### Determination of the biaxial strain in the (0001) plane at which HgAs2O6 (P-31m) attains a given minimum direct gap

Calculations with PW91 in FLEUR are used to determine the biaxial strain in the (0001) plane at which the minimum direct gap of HgAs2O6 (P-31m) equals 1.396 eV, within 0.010 eV. The crystal structures had been relaxed with PBEsol before these calculations were made. Calculations can be carried out at the following settings only: 0, +0.75, +1.5 and +2.25 %.

A first run is made at 0 %, and a value of 1.482 eV is obtained.

The value from the first run, made at a limiting setting, is too high. The search is thus confined to one side, and +0.75 % is tried next, giving 1.392 eV. Since this lies within the tolerance, no further run is needed.